This entry seeks, among 9 crystals that contain sodium, one with a minimum direct gap of 2.746 eV, within 0.050 eV. The minimum direct gap is calculated for one candidate at a time with PBEsol+D3(BJ) in GPAW. Structural relaxation preceded these calculations and was done with PBE.

Each candidate's mean atomic mass, known beforehand, is given in the following table.

| candidate | structure | mean atomic mass (u) |
|---|---|---|
| Na2Ag2BrCl3 | Pmm2 | 56.00 |
| KNaTe | Pnma | 63.23 |
| Na4SnS4 | P-42_1c | 37.66 |
| Na2ZnO2 | Ibam | 28.67 |
| RbNaAu6S4 | Cm | 118.21 |
| Na2Pb2I3Cl3 | P-4m2 | 94.74 |
| Na4Au2SbAs | Amm2 | 85.32 |
| NaHO | Cmcm | 13.33 |
| Na2ZnS2 | Ibam | 35.10 |

Within crystals that contain sodium, earlier results link a higher mean atomic mass to a smaller minimum direct gap in most cases, which guides the choice of candidates.

Starting with Na2Ag2BrCl3 gives 2.123 eV. The value is below the target. A candidate with a lower mean atomic mass, Na2ZnO2 at 28.67 u, gives 1.351 eV. Against expectation, the result for Na2ZnO2 moves away from the target, so mean atomic mass is not the only influence. With the result too low, NaHO is chosen for its lower mean atomic mass of 13.33 u. It returns 2.772 eV. Here the crystal that was looked for is found, and no further candidates are needed.